# Determination of the strain along [11-20] under uniaxial stress yielding a specified volume per atom for CoCu (WC type)

For CoCu (WC type), the strain along [11-20] under uniaxial stress that brings the volume per atom to 10.634 Å³ within 0.005 Å³ was sought through calculations with LDA in CP2K 2026.2. Only the values -1, 0, +1 and +2 % can be sampled in the calculations.

The calculation at 0 %, the first of the series, gave 10.671 Å³.

Because stretching a crystal usually gives it more volume, a value that is too high indicates on which side the next setting should lie. Accordingly, -1 % was tried, with a result of 10.634 Å³. The target of 10.634 Å³ was thus met within the tolerance, and no further runs were made.